## Protocol: finding a chosen Debye temperature within a set of crystals of the Cu3Au type

The Debye temperature is to be calculated with PBEsol in VASP, one crystal at a time, until one of 10 crystals of the Cu3Au type is found with a value of 514.9 K, within 10.0 K. Before the search starts, the volume per atom of the candidates is already available from earlier calculations. The values are collected here.

```
candidate  volume per atom (Å³)
LaY3                      31.82
CoNi3                     10.39
PtRu3                     13.70
AgIr3                     14.62
MgAu3                     16.91
InAu3                     17.92
MnCo3                     10.14
CeSn3                     24.92
Fe3Ge                     11.51
Al3Rh                     14.19
```

Earlier results for crystals of the Cu3Au type show that those with a larger volume per atom mostly have a lower Debye temperature. This guides the choice of the next candidate.

Candidate 1 is MnCo3, giving 630.2 K.

The result lies above the target, which points to a larger volume per atom. The next candidate is AgIr3, with 14.62 Å³, and it gives 335.6 K.

The straight line through the two latest results reaches the target at a volume per atom near 11.89 Å³, so Fe3Ge, at 11.51 Å³ the nearest remaining choice, is calculated next. It gives 430.9 K.

The value is too low. We move to a smaller volume per atom and take CoNi3 (10.39 Å³), which gives 522.2 K.

That is within the tolerance, so this is the crystal the search was meant to find.